### Target maximum zone-centre phonon frequency without LO shift among crystals of space group F-43m that contain tungsten

The search covers 14 crystals of space group F-43m that contain tungsten, with a target maximum zone-centre phonon frequency without LO shift of 297.2 cm⁻¹ and a tolerance of 4.0 cm⁻¹. The maximum zone-centre phonon frequency without LO shift of one candidate at a time is calculated with r2SCAN in the unnamed code.

The mean atomic mass of each candidate is already known and is listed below.

| candidate | mean atomic mass (u) |
|---|---|
| TaAlWMo | 121.93 |
| AlCuWMo | 92.58 |
| TaRuWMo | 140.45 |
| TiAlIrW | 112.73 |
| TiNiWMo | 96.59 |
| CsLiWO4 | 55.38 |
| TaNbRuW | 139.69 |
| TiAlWMo | 88.66 |
| TaVRuW | 129.20 |
| TiTaRuW | 128.43 |
| NbNiWMo | 107.85 |
| TiAlCuW | 80.56 |
| TaWMo2 | 139.17 |
| TiTaAlW | 109.91 |

The choice of candidates follows a trend seen in earlier results for crystals of space group F-43m that contain tungsten, where a higher mean atomic mass mostly goes with a lower maximum zone-centre phonon frequency without LO shift. For TiNiWMo, the first candidate, the maximum zone-centre phonon frequency without LO shift comes out as 258.1 cm⁻¹. The value lies below the target, so AlCuWMo, whose mean atomic mass is lower at 92.58 u, is calculated next. It gives 297.9 cm⁻¹. The result agrees with the target of 297.2 cm⁻¹ within the tolerance. The search ends with this crystal.